At which biaxial strain in the (100) plane does the mean nearest-neighbour distance of AlGaIn2As4 (Pmm2) reach 2.5679 Å, to within 0.0008 Å? Calculations with PBE in VASP can answer that. The search is confined to 0, +0.5, +1 and +1.5 %, as these are the only settings at which runs can be made.

The search opens at 0 %, with a result of 2.5626 Å. It is well established that stretching a crystal usually moves its atoms apart. Given that the current value is too low, +1 % is the natural next choice, and it yields 2.5732 Å. The last two points, joined by a straight line, suggest about +0.50 %. Taking the nearest setting, +0.5 %, the result is 2.5683 Å. That meets the target within the tolerance, so no further runs are needed.